This section determines the biaxial strain in the (0001) plane that brings the mean nearest-neighbour distance of TiSiC2 (R3m) to 1.9322 Å within 0.0007 Å. The calculations use MACE-MPA-0 in MACE. Our calculations admit no settings other than -0.75, 0, +0.75 and +1.5 %.

We start the search at 0 %, which gives 1.9269 Å. The value so far is too low. Since stretching a crystal usually moves its atoms apart, the next run moves to +0.75 %, which gives 1.9307 Å. We continue in the same direction, since the last step does not go far enough, and run at +1.5 %. This gives 1.9344 Å. Both +0.75 % and +1.5 %, two adjacent settings, miss the tolerance, although their results enclose the target 1.9322 Å. The best available choice is +0.75 %, with 1.9307 Å. Linear interpolation between the two results gives about +1.05 % as the point where the target lies.